Out of 9 crystals of three elements, which one has a bulk modulus of 222.9 GPa, to within 2.0 GPa? I calculated the candidates one by one with PBEsol+D3(BJ)-ATM in the unnamed code. For each candidate we already have the mean nearest-neighbour distance from earlier calculations:

| candidate | structure | mean nearest-neighbour distance (Å) |
|---|---|---|
| Al3AsP2 | P3m1 | 2.364 |
| CaMg2Bi2 | P-3m1 | 2.949 |
| ZnHg3Te4 | P-43m | 2.680 |
| YAlO3 | cubic perovskite | 1.980 |
| CaMg2Sb2 | P-3m1 | 2.880 |
| HgZnTe2 | P-4m2 | 2.655 |
| NaMgAs | P4/nmm | 2.735 |
| NaMgP | P4/nmm | 2.655 |
| Zn3HgTe4 | P-43m | 2.628 |

To choose the next candidate, it helps that for crystals of three elements a larger mean nearest-neighbour distance has mostly gone with a lower bulk modulus in earlier results.

1. The first candidate is NaMgAs, with a bulk modulus of 39.1 GPa.
2. That is too low, so the next candidate should have a smaller mean nearest-neighbour distance: Al3AsP2, with 2.364 Å. It gives 85.9 GPa.
3. Since the result is too low, I moved to a crystal with a smaller mean nearest-neighbour distance, namely YAlO3 (1.980 Å), which gives 221.6 GPa.

With this result the crystal counts as a match for 222.9 GPa, and no further candidates need to be checked.